### Tuning the biaxial strain in the (001) plane to reach a chosen mean nearest-neighbour distance for CoNi2S4 (spinel)

Using PET-OMAD-S in UPET, we searched for the biaxial strain in the (001) plane at which the mean nearest-neighbour distance of CoNi2S4 (spinel) equalled 2.1523 Å within 0.0020 Å. Runs could be carried out only at -2.4, -1.2, 0, +1.2 and +2.4 %, so the search was restricted to these settings.

We began at 0 % and obtained 2.1405 Å.

At this stage the value was too low. It is known that stretching a crystal usually moves its atoms apart. The search therefore continued with +2.4 %, and the result was 2.1524 Å.

The result was close enough to 2.1523 Å, within the tolerance, and the search stopped here.